Which of 14 films with (11-20) faces had an electron affinity of 4.1 eV, within 0.1 eV? We calculated one candidate after another with r2SCAN in the unnamed plane-wave code. Before these calculations, the crystal structures were relaxed with PBEsol.

Values of band gap for all candidates were already available from earlier calculations:

```
candidate           crystal structure             film  band gap (eV)
GaInSb2(11-20)                   P3m1            8.9 Å            1.1
Cd2H2BrClO2(11-20)               P3m1            3.7 Å            3.9
In5As3P2(11-20)                   R3m            8.5 Å            1.4
GaIn3N4(11-20)                    R3m            6.9 Å            0.9
ScZn2Te3H(11-20)                P-6m2            5.8 Å            0.9
In2TlP3(11-20)                   P3m1            4.2 Å            1.8
InCuO2(11-20)                     R3m            3.4 Å            1.0
ScAl2InN4(11-20)                 P3m1            6.6 Å            1.9
Pb3TeSeS(11-20)                  P3m1            4.3 Å            1.8
Si3GeSnC3(11-20)                  R3m            6.7 Å            0.4
Si2Ge3Sn(11-20)                  P3m1  6.1 Å, H-capped            1.7
MgSnAs2(11-20)                    R3m            8.6 Å            0.8
SiGe2C(11-20)                    P3m1            8.7 Å            0.1
AlBiO3(11-20)                     R3c            5.4 Å            2.8
```

The choice was guided by earlier results for films with (11-20) faces: a larger band gap mostly went with a smaller electron affinity.

The search began with GaInSb2(11-20), at 3.8 eV. Too low: the next choice was GaIn3N4(11-20), whose band gap was smaller at 0.9 eV. The result was 4.6 eV. The result was above the target, so InCuO2(11-20) came next, at a larger band gap of 1.0 eV. It gave 4.2 eV. It met the target of 4.1 eV, so no further crystals were examined.